Runs with MACE-MPA-0 in MACE are used to find the thickness of a film with (100) faces at which the mean nearest-neighbour distance of Sc3Al2N5 (C2/m) equals 2.01 Å within 0.01 Å. Calculations are available only at the following settings: 4.4, 8.8, 13.2 and 17.6 Å.

The first run, at 17.6 Å, gives 2.06 Å.

Starting at an extreme setting gave a value above the target. The remaining candidates therefore all lie on one side, and 13.2 Å is tried next. The result is 2.04 Å.

Moving further in the same direction, to 8.8 Å, gives 2.01 Å.

The result is close enough to the target of 2.01 Å, and the search stops here.